At which biaxial strain in the (001) plane does the mean nearest-neighbour distance of Co2NiPtSi4 (Pm) come to 2.2851 Å, within 0.0008 Å? Calculations with MACE-MPA-0 in MACE 0.3.16 answer this. The data set covers -3, -2, -1 and 0 % and no intermediate settings.

Starting at −2 % gives a value of 2.2902 Å. The value so far is too high. Since stretching a crystal usually moves its atoms apart, the next run uses −3 %, which gives 2.2848 Å. With the target of 2.2851 Å met within the tolerance, the search ends.